At which biaxial strain in the (10-10) plane does the mean nearest-neighbour distance of KCa4AsO3 (P-6m2) reach 2.389 Å, within 0.001 Å? We answer this with MACE-MPA-0 calculations in MACE. Calculations are available only at -3, -2, -1 and 0 %.

Starting at -1 % gives 2.380 Å.

Because stretching a crystal usually moves its atoms apart, a value that is too low points to 0 %. It gives 2.389 Å. This satisfies the tolerance, and the search is complete after two runs.